## Selecting from crystals that contain silver by product of resistivity and mean free path

The product of resistivity and mean free path should be 10.6 ×10⁻¹⁶ Ω m², within 0.3 ×10⁻¹⁶ Ω m². Candidates: 12 crystals that contain silver, calculated in turn with PBE in GPAW 26.7.0.

The table lists the volume per atom of each candidate, taken from earlier calculations.

| candidate | structure | volume per atom (Å³) |
|---|---|---|
| TiAl2Ag | P-6m2 | 16.63 |
| LiAg | I4_1/amd | 16.49 |
| Ag3Pt | Cu3Au type | 17.08 |
| Al2CuAg | Cm | 15.44 |
| GaAg2Pt | F-43m | 16.48 |
| Ti2AlAg | P4/mmm | 16.63 |
| Al2CuAg | Heusler | 15.23 |
| YAg2 | I4/mmm | 21.65 |
| LiAg2Ge | Heusler | 16.65 |
| AlCd2Ag | F-43m | 20.02 |
| LiAg | CsCl type | 16.10 |
| AgRh | P4/mmm | 15.97 |

Earlier results for crystals that contain silver show that those with a larger volume per atom mostly have a larger product of resistivity and mean free path. This guides the choice of the next candidate. The first candidate is YAg2. Its product of resistivity and mean free path comes out as 16.5 ×10⁻¹⁶ Ω m². Too high. Ag3Pt, whose volume per atom is 17.08 Å³, is smaller in volume per atom and gives 10.4 ×10⁻¹⁶ Ω m². This crystal matches the target within the tolerance, which ends the search after two runs.